## Picking a crystal with a set ionisation energy from films that contain aluminium

Here the task is to pick, out of 10 films that contain aluminium, one whose ionisation energy is 5.3 eV, within 0.1 eV. Each candidate is run separately with HSE06 in the unnamed plane-wave code. All calculations start from structures already relaxed with r2SCAN. Earlier calculations give the band gap of every candidate, listed below.

| candidate | crystal structure | film | band gap (eV) |
|---|---|---|---|
| Al3InBAs5(11-20) | R3m | 5.9 Å | 0.61 |
| AlInP2(11-20) | R3m | 9.9 Å | 1.74 |
| AlGa2InSb4(11-20) | R3m | 11.0 Å | 1.08 |
| AlP(10-10) | wurtzite | 6.7 Å | 2.60 |
| GaAlN2(11-20) | R3m | 4.7 Å | 2.55 |
| Al3GaP2N2(11-20) | P3m1 | 3.5 Å | 3.58 |
| AlGa2In2Sb5(11-20) | R3m | 4.5 Å | 1.70 |
| Al2CuAsSe2(100) | I-4m2 | 7.9 Å | 0.81 |
| BaAlGeF(101) | P4/nmm | 3.9 Å | 1.30 |
| AlN(110) | zinc blende | 18.6 Å | 4.05 |

To pick the next candidate, it helps that earlier results for films that contain aluminium show the ionisation energy mostly rising with the band gap: a larger band gap tends to mean a higher ionisation energy. A first run on GaAlN2(11-20) yields 6.0 eV. Since the result is above the target, I picked AlGa2In2Sb5(11-20), with a smaller band gap of 1.70 eV, and got 5.3 eV. Close enough: this is the crystal that was wanted.